# Selection from films that contain oxygen by electron affinity

Among 13 films that contain oxygen, one with an electron affinity of 5.799 eV within 0.200 eV is searched for. Each candidate is calculated in turn with PBE using VASP. Relaxation of the crystal structures had been carried out with PBEsol in advance.

The table below lists the band gap of every candidate, as obtained in earlier calculations.

| candidate | crystal structure | film | band gap (eV) |
|---|---|---|---|
| TaBiO4(110) | I4_1/amd | 10.5 Å | 3.120 |
| SrTiO3(100) | I4/mcm | 11.0 Å | 2.555 |
| ZrHfO4(010) | P2_1/m | 5.4 Å | 3.100 |
| AlInO3(010) | Cc | 12.1 Å | 2.157 |
| La3YO6(11-20) | P3m1 | 7.7 Å | 2.780 |
| GaInO3(10-11) | R-3 | 8.6 Å | 1.244 |
| Y2O3(0001) | R-3c | 14.9 Å | 2.249 |
| MgZnO2(11-20) | R-3m | 9.0 Å | 1.143 |
| GeSnO4(010) | Cmmm | 6.6 Å | 1.360 |
| CdSnO3(001) | C2/m | 7.0 Å | 1.402 |
| In2O3(0001) | R-3c | 7.3 Å | 1.685 |
| Zr2SeO3(100) | – | 10 Å, Se at the surface | 0.693 |
| Mg2P2O7(110) | C2/m | 5.0 Å | 4.585 |

In choosing among the candidates, use is made of the observation that, for films that contain oxygen, a larger band gap mostly goes with a smaller electron affinity. GeSnO4(010) is calculated first, giving 6.295 eV. Since the value is too high, CdSnO3(001) is calculated next for its larger band gap of 1.402 eV. The result is 6.256 eV. The result is too high. In2O3(0001), whose band gap is larger at 1.685 eV, follows and gives 4.990 eV. For the target of 5.799 eV, the search was concluded without a result. It is inferred from the computed values and the search rule that a band gap between 1.402 eV and 1.685 eV would be needed. No untried candidate is found in that window. The closest computed value, 6.256 eV, belongs to CdSnO3(001).